I searched 9 crystals that contain magnesium for one with a band gap of 1.348 eV, allowing 0.200 eV either way. The band gap of each candidate came from a separate optB88-vdW calculation in SIESTA.

What we did know from the start is the mean atomic mass of each crystal:

| candidate | mean atomic mass (u) |
|---|---|
| MgZnO2 (Cm) | 30.42 |
| CaMgSn2 (P4/mmm) | 75.45 |
| Mg4SiGe (P4/mmm) | 32.99 |
| Mg2TiO4 (spinel) | 22.92 |
| Mg2ZnCl6 (C2/m) | 36.30 |
| CaMgO2 (Pmmn) | 24.10 |
| Mg4SiPbO8 (F-43m) | 32.89 |
| MgGeO3 (C2/m) | 28.99 |
| MgCdTe2 (R3m) | 97.98 |

Earlier results for crystals that contain magnesium show that those with a higher mean atomic mass mostly have a smaller band gap. That gives a sensible way to choose which candidate to try.

For the first run I took Mg4SiGe, and the result is 0.342 eV. Since the value falls short, the next candidate is Mg2TiO4, whose mean atomic mass of 22.92 u is lower. The result is 4.439 eV. A straight line through the last two results puts the target at a mean atomic mass of about 30.52 u. Of the crystals left, MgZnO2 comes nearest (30.42 u), and it gives 2.137 eV. The last two results, joined by a straight line, reach the target at a mean atomic mass near 32.99 u. Mg4SiPbO8 is the nearest remaining candidate, at 32.89 u, and comes out at 1.407 eV. That is close enough to 1.348 eV, so the search stops with this crystal.